### Screening crystals of the NiAs type by elastic constant C12

Problem: which of 14 crystals of the NiAs type has an elastic constant C12 of 97 GPa, within 3 GPa? The elastic constant C12 is calculated with PBEsol in the unnamed code, one candidate at a time.

From earlier calculations, the candidates have the volumes per atom shown in the table.

| candidate | volume per atom (Å³) |
|---|---|
| InSn | 28.3 |
| AuSn | 22.6 |
| AuPb | 24.8 |
| ZnCu | 12.4 |
| AlRh | 13.8 |
| SiSn | 21.9 |
| NbAs | 17.3 |
| TiAl | 16.3 |
| ScTe | 24.6 |
| NbCu | 16.0 |
| LaI | 31.3 |
| SiPb | 24.3 |
| RhPb | 20.2 |
| SiGe | 17.6 |

Since earlier results for crystals of the NiAs type mostly pair a larger volume per atom with a lower elastic constant C12, this trend directs the search.

Candidate one, SiSn, has an elastic constant C12 of 50 GPa. That is too low, so a crystal with a smaller volume per atom comes next: TiAl, with a volume per atom of 16.3 Å³. It gives 98 GPa. Match found. The search is complete after two runs.